# Search for a chosen Debye temperature among crystals of four elements

The search looks among 13 crystals of four elements for one with a Debye temperature of 431 K, within 10 K. Each candidate is calculated in turn with PET-OMat-S+D3(BJ) in UPET. Earlier calculations give the mean nearest-neighbour distance of each candidate. The table below lists them.

| candidate | mean nearest-neighbour distance (Å) |
|---|---|
| Hf2InPt2Sb (I-42d) | 2.7226 |
| AlInAsP (P3m1) | 2.4719 |
| ZrTiCo2As2 (P-4m2) | 2.4391 |
| LaFe2BiO6 (R3) | 2.0755 |
| AlGa3In4N8 (Pm) | 1.9991 |
| Cs5Sr2Bi2Sb (I4mm) | 3.7374 |
| Al2InAsP2 (I-4m2) | 2.4167 |
| Cd8TeSe6S (F-43m) | 2.6304 |
| In4SbAsP2 (Amm2) | 2.6099 |
| BeCd2Te2Se (P3m1) | 2.5211 |
| Al3B2SbAs4 (Cm) | 2.2683 |
| AlInSbAs (Pm) | 2.5747 |
| Ga5SbAsP3 (P1) | 2.3975 |

Among crystals of four elements, a larger mean nearest-neighbour distance mostly goes with a lower Debye temperature, according to earlier results. The search made use of this.

The first candidate is Cs5Sr2Bi2Sb. Its Debye temperature is 119 K. The result is below the target. So the next candidate has a smaller mean nearest-neighbour distance: AlInSbAs, at 2.5747 Å. It gives 248 K. This is too low. A crystal with a smaller mean nearest-neighbour distance is next. This is AlGa3In4N8, with a mean nearest-neighbour distance of 1.9991 Å. It gives 481 K. A linear estimate from the last two results gives a mean nearest-neighbour distance of about 2.1226 Å. The closest remaining crystal is LaFe2BiO6, at 2.0755 Å. Its result is 433 K. This crystal is the one sought. The search needed four runs in total.